The biaxial strain in the (110) plane is sought at which Sr2NbRuO6 (P4/mmm) has a strain normal to the plane of -1.258 % (tolerance 0.200 %). Runs are done with SevenNet-0 in SevenNet. The search is confined to -1.6, -0.8, +0.8 and +1.6 %, since runs are possible at these settings only.

Run 1 at -1.6 %: 1.560 %.

The result so far is too high, and a crystal that is stretched in a plane usually gets thinner across it. On that basis the search continues with -0.8 %, which returns 0.779 %.

By a linear estimate the target lies at about +1.29 %. The nearest setting, +1.6 %, is run next and gives -1.529 %.

The target is between the runs at -0.8 % and +1.6 %, so +0.8 % follows and returns -0.778 %.

Neither +0.8 % nor +1.6 % gives a result within tolerance, although the target of -1.258 % lies between them and no setting exists in between. The better of the two is +1.6 %, at -1.529 %. A linear estimate places the target at approximately +1.31 %.